**A target Young's modulus among crystals of four elements**

Here the search runs over 8 crystals of four elements. The aim is a Young's modulus of 167 GPa, within 5 GPa, and each candidate is calculated separately with MACE-MPA-0 in MACE.

Earlier calculations give the volume per atom of every candidate. These values are collected in the following table.

| candidate | structure | volume per atom (Å³) |
|---|---|---|
| AlGaIn2O4 | P-3m1 | 12.97 |
| AuPd3SnBi | P3m1 | 18.88 |
| Sc3ZrGaIn | P3m1 | 21.75 |
| Al3SbAsP | Pmm2 | 24.16 |
| ZnAl4CdO8 | C2/m | 10.39 |
| CaCd2C3N6 | C2/m | 14.17 |
| KHf2TiO6 | C2/m | 15.31 |
| AlSb3As2P2 | Pm | 24.53 |

In earlier results for crystals of four elements, the crystals whose volume per atom is larger mostly have a Young's modulus that is lower. This trend guides the choice. We begin with Al3SbAsP and obtain 89 GPa. To bring the value up, we move to a smaller volume per atom and take AuPd3SnBi, at 18.88 Å³. The calculation gives 28 GPa. Contrary to the rule of thumb, AuPd3SnBi lies further from the target. Evidently the volume per atom is not the whole story, and we continue. Since the value is too low, the next candidate is ZnAl4CdO8, with a smaller volume per atom of 10.39 Å³. Its result is 220 GPa. A linear estimate from the last two results places the target near a volume per atom of 12.73 Å³. The closest candidate left is AlGaIn2O4, with 12.97 Å³. It yields 167 GPa. The result meets the target of 167 GPa within the tolerance, and this crystal is the one sought.